The mean nearest-neighbour distance of WMoSi4 (C2/m) depends on the thickness of a film with (100) faces, and PET-OMat-S runs in UPET 0.3.1 are used to find where it reaches 2.548 Å, within 0.003 Å. Runs are available only at the following settings: 3.9, 7.8, 11.7 and 15.6 Å.

Starting at 3.9 Å, the run returns 2.519 Å. Only settings on one side of the first run remain, since that run sat at the end of the range and fell below the target. Running 11.7 Å gives 2.562 Å. With the target bracketed by 3.9 Å and 11.7 Å, the search continues at 7.8 Å, which gives 2.547 Å. With this result inside the tolerance, the workflow finishes after three runs.

The table below lists all runs described above, in the order in which they were made.

| thickness (Å) | mean nearest-neighbour distance (Å) |
|---|---|
| 3.9 | 2.519 |
| 11.7 | 2.562 |
| 7.8 | 2.547 |